Here, 13 crystals that contain palladium are candidates for a Fermi velocity of 7.788 ×10⁵ m/s, with a tolerance of 0.300 ×10⁵ m/s. Their Fermi velocities are calculated singly with PBEsol, run in VASP, until one fits.

Each candidate's volume per atom is known from earlier work of this kind and is shown in the following table.

| candidate | volume per atom (Å³) |
|---|---|
| CuPdSnBi (P3m1) | 20.3 |
| CdNiPd2 (Pmm2) | 14.6 |
| CuPd2Sb (P-6m2) | 17.7 |
| AuPd2Ge (Heusler) | 15.4 |
| MnFePd (P3m1) | 13.3 |
| AuPdSnBi (P3m1) | 22.3 |
| Zn2AuPd (Heusler) | 14.5 |
| MnCoPd2 (C2/m) | 13.4 |
| Fe2CoPd (I4/mmm) | 12.0 |
| LiPdSn2 (Heusler) | 18.6 |
| Ag3Pd (I4/mmm) | 16.0 |
| PdO (rock salt) | 11.1 |
| AgPd (P4/mmm) | 15.5 |

Among crystals that contain palladium, previous calculations indicate that a larger volume per atom usually goes with a higher Fermi velocity. This trend informs which candidate to examine next.

Beginning with CuPdSnBi, the Fermi velocity is found to be 9.506 ×10⁵ m/s.

Since the value is too high, the next candidate should have a smaller volume per atom. LiPdSn2, with 18.6 Å³, gives 7.784 ×10⁵ m/s.

This crystal fulfils the requirement, and no further candidates need to be examined.